### A crystal with a chosen Fermi velocity among crystals that contain tin

The task is to find, among 11 crystals that contain tin, a crystal whose Fermi velocity is 5.231 ×10⁵ m/s within 0.300 ×10⁵ m/s. Calculations with LDA in VASP treat one candidate after another. All structures were taken after a relaxation with PBEsol. The candidates and their known mean atomic masses are as follows.

```
candidate	structure	mean atomic mass (u)
ZrMoSnC	Pmm2	79
GeSn	R-3m	96
AuSn2	fluorite	145
TaMoSnC	Pmm2	102
Zn2CdSn	F-43m	90
TiFe2Sn	Heusler	70
SiGeSn2	Cm	85
GeSnPbC	P3m1	103
MoGeSnC	Pmm2	75
ZnSnTeC	R3m	81
TiMoSnC	Pmm2	69
```

For crystals that contain tin, previous calculations show a trend: the mean atomic mass and the Fermi velocity mostly rise together. A higher mean atomic mass therefore suggests a higher Fermi velocity.

1. First comes TiFe2Sn, whose Fermi velocity is 1.631 ×10⁵ m/s.
2. Too low. The next candidate should have a higher mean atomic mass, so we take GeSn (96 u). Its result is 5.500 ×10⁵ m/s.

This result lies within the tolerance, which identifies the crystal being searched for.